At which biaxial strain in the (11-20) plane does the band gap of AlBP2 (R3m) come to 0.56 eV, within 0.01 eV? This was determined from PBE calculations in SIESTA. Only the settings -1.5, -1, -0.5 and 0 % are accessible in the present set of runs.

The first run, at 0 %, gives 0.63 eV. −0.5 % was tried next, because the first run, made at the end of the range of settings, gave a value that was too high and left candidates on one side only. It gave 0.58 eV.

Because the previous step did not go far enough, the next run was at −1.5 %. It gives 0.47 eV. Bracketed between −1.5 % and −0.5 %, the target was approached with a run at −1 %, which gives 0.53 eV. The search ended without a match. Although the target of 0.56 eV falls between the results for −1 % and −0.5 %, which are adjacent settings, both lie outside the tolerance. Of the two, −0.5 % comes closest (0.58 eV). A straight line between them reaches the target at roughly −0.70 %.